### Locating the biaxial strain in the (111) plane at which HfV2O7 (Pa-3) reaches a set volume per atom

Using UPET 0.3.1 with PET-OMat-S, we vary the biaxial strain in the (111) plane for HfV2O7 (Pa-3) until its volume per atom comes to 18.51 Å³, within 0.02 Å³. Calculations can be done at 0, +0.8, +1.6 and +2.4 % only, which sets the resolution of the answer.

We start at +0.8 % and obtain 18.24 Å³.

Setting +2.4 % is tried next and gives 18.52 Å³. The choice follows from the last result being too low, since stretching a crystal usually gives it more volume.

The result is close enough to 18.51 Å³, and no further runs are needed.

Between the calculated points, 18.51 Å³ itself would fall at roughly +2.343 %.